# A search among crystals that contain arsenic for a prescribed Young's modulus

Calculations with PET-MAD-S 1.6+D3(BJ) in UPET are used to identify which of 9 crystals that contain arsenic has a Young's modulus of 57 GPa, within 3 GPa. The candidates are treated one at a time.

Values of the mean nearest-neighbour distance, known from earlier calculations, are tabulated below for all candidates.

\begin{tabular}{lr}
\hline
candidate & mean nearest-neighbour distance (Å) \\
\hline
AlGa2As3 (I-4m2) & 2.44 \\
Al3SbAs2 (Imm2) & 2.48 \\
Ga4AsP3 (Pm) & 2.36 \\
In4SbAs3 (P-43m) & 2.66 \\
Ga6SbAsP4 (Pm) & 2.37 \\
In4SbAsP2 (P-4m2) & 2.60 \\
SbAsTe2Se (Cm) & 2.85 \\
BiAs3Te5Se (Cm) & 2.73 \\
Al2In2SbAs2P (Pm) & 2.49 \\
\hline
\end{tabular}

For crystals that contain arsenic, earlier results indicate that the Young's modulus is mostly lower where the mean nearest-neighbour distance is larger. The choice of the next candidate follows this.

1. Starting with Al2In2SbAs2P, the calculation gives a Young's modulus of 78 GPa.
2. This is too high, so a crystal with a larger mean nearest-neighbour distance is taken next: In4SbAsP2, whose mean nearest-neighbour distance is 2.60 Å. It gives 67 GPa.
3. A straight line through the last two results puts the target at a mean nearest-neighbour distance of about 2.70 Å. Of the remaining candidates, BiAs3Te5Se comes nearest (2.73 Å), and it gives 35 GPa.
4. A straight line through the last two results puts the target at a mean nearest-neighbour distance of about 2.64 Å. Of those left, In4SbAs3 comes nearest (2.66 Å), and it gives 59 GPa.

This crystal is therefore the one sought, and the search ends.